**Selection of crystals of three elements by elastic constant C44**

The question was which of 12 crystals of three elements had an elastic constant C44 of 69.81 GPa, within 6.00 GPa. The elastic constant C44 was calculated for one candidate at a time with PBEsol in the unnamed plane-wave code.

Below, each candidate is listed with its volume per atom, taken from earlier calculations.

\begin{tabular}{lr}
\hline
candidate & volume per atom (Å³) \\
\hline
CdGeAs2 (I-42d) & 24.966 \\
ZrHfN2 (P6\_3/mmc) & 11.621 \\
Zr3CN2 (I4/mmm) & 12.111 \\
NbRu3Si2 (P4/mmm) & 13.315 \\
AlGaS5 (I-4) & 20.061 \\
MgGeN2 (R-3m) & 9.462 \\
CuBiO2 (R-3m) & 17.056 \\
La2CuPd (P4/mmm) & 23.337 \\
La2ReO5 (P4/n) & 14.332 \\
MgZn3O4 (P4/mmm) & 9.624 \\
Y4InN5 (R-3m) & 13.937 \\
MnNiSn (P6\_3/mmc) & 14.361 \\
\hline
\end{tabular}

Among crystals of three elements, a larger volume per atom had mostly gone with a lower elastic constant C44 in earlier results. The choice was guided by this.

The calculation for MnNiSn, the starting candidate, gave 40.13 GPa.

Since the value fell short of the target, the next candidate was ZrHfN2, with a smaller volume per atom of 11.621 Å³. Its result was 190.60 GPa.

Taking a linear estimate through the two latest results, the target corresponded to a volume per atom of about 13.821 Å³. Y4InN5 came nearest with 13.937 Å³ and gave 95.87 GPa.

Drawing a straight line through the previous two results pointed to a volume per atom of about 14.574 Å³. Among those left, La2ReO5 (14.332 Å³) was closest. Its result was 58.40 GPa.

After four runs, the search ended without a match. The results so far and the rule that guided the search placed the volume per atom of the wanted crystal between 13.937 Å³ and 14.332 Å³, but none of the untried candidates fell in that range. The closest result was that of La2ReO5, at 58.40 GPa.